The question addressed here is which strain along [001] under uniaxial stress gives InCuW2O8 (P2) a transverse strain of 0.8 %, with a tolerance of 0.1 %. The answer is obtained from PBEsol calculations in VASP 6.6.1. Runs can be carried out at -2, -1, +1 and +2 % only.

At +2 %, the starting point, the calculation returns -0.7 %.

The present value is too low. As a crystal that is stretched in one direction usually shrinks across it, the appropriate next setting is -1 %. The calculation at this setting gives 0.4 %.

On a linear estimate from the last two runs, the target lies near -2.1 %. The closest setting available is -2 %, and the result there is 0.8 %.

This result is within the tolerance, and the search ends after three runs.